Which of 9 crystals that contain sulfur has an effective hole mass of 0.777 mₑ, within 0.040 mₑ? We calculate the effective hole mass candidate by candidate with rSCAN in GPAW 26.7.0. The crystal structures stem from an earlier relaxation with PBE.

For each candidate, the band gap is known from earlier calculations. The table lists these values.

| candidate | band gap (eV) |
|---|---|
| Tl3SbS3 (R3m) | 1.811 |
| AlCuS2 (I-42d) | 2.089 |
| AgBS2 (I-42d) | 2.369 |
| TaCu3SeS3 (R3m) | 1.960 |
| AuBS2 (I-42d) | 1.722 |
| Cd2SeSO8 (Amm2) | 2.682 |
| CaSiGe2S5 (Cm) | 0.679 |
| Al2CuAgS4 (I-4) | 2.024 |
| Li3PSe2S2 (Fmm2) | 2.100 |

Among crystals that contain sulfur, a larger band gap mostly goes with a larger effective hole mass, according to earlier results. We use this to pick the next candidate.

1. The search opens with Al2CuAgS4. Its effective hole mass is 1.051 mₑ.
2. Too high. Next comes AuBS2, with a smaller band gap of 1.722 eV. We obtain 0.677 mₑ.
3. A straight line through the last two results puts the target at a band gap of about 1.803 eV. Among the remaining candidates Tl3SbS3 comes nearest (1.811 eV), and it gives 0.507 mₑ.
4. The rule of thumb fails for Tl3SbS3, so more than the band gap matters here. We go on with the search. Since the result is too low, we go to a larger band gap: TaCu3SeS3, at 1.960 eV, gives 0.795 mₑ.

The result lies within the tolerance. We take this crystal as the answer and end the search.